Among 13 crystals of space group P1, I looked for one with an effective hole mass of 2.387 mₑ within 0.080 mₑ, calculating the effective hole mass with mBJ in VASP 6.6.1 for one candidate at a time. The structures used here had been relaxed with r2SCAN in advance.

From earlier calculations, I compiled the band gap of all candidates, as listed below.

```
candidate       band gap (eV)
MgZn2CdO4                2.66
MgZnCdO3                 2.79
Mg3CdSi2Ge2N8            3.57
ScAlGa2In4O12            3.51
Zn3CdSi2Ge2O12           4.24
MgZn3Cd2O6               2.25
ZnCd3Si2Ge2O12           3.79
ZrZnCu2Se3S              1.12
AlGa10InSb8As4           0.65
MgZn3Cd4O8               1.92
Cs4Te3Se3                1.26
Mg2GeSnAs3P              1.65
MgAg2HgAs2S6             2.16
```

Earlier results for crystals of space group P1 show that those with a larger band gap mostly have a larger effective hole mass. I used this trend to guide the choice of candidates. The search opened with MgAg2HgAs2S6, which yielded 1.323 mₑ. This is too low, so I turned to a crystal with a larger band gap: ZnCd3Si2Ge2O12, whose band gap is 3.79 eV. It gave 1.998 mₑ. With the result too low, I selected Zn3CdSi2Ge2O12, which has a larger band gap of 4.24 eV. It yielded 2.411 mₑ. This agrees with 2.387 mₑ within the tolerance, so no further candidates needed to be examined.